At which strain along [001] under uniaxial stress does the mean nearest-neighbour distance of MgMnCo2Ag2 (P2_1/m) come to 2.5071 Å, within 0.0007 Å? Calculations with SevenNet-l3i5 in SevenNet are used to answer this. Only the settings -2.25, -1.5, -0.75 and 0 % were available for the runs.

With the setting at 0 %, the first result is 2.5144 Å. It is known that stretching a crystal usually moves its atoms apart. With the current value too high, this points to -0.75 %, and the result there is 2.5114 Å. According to a straight line through the two latest runs, the target should be met near -1.83 %. The nearest setting, -1.5 %, gives 2.5067 Å. With this value inside the tolerance, the search stops after three runs.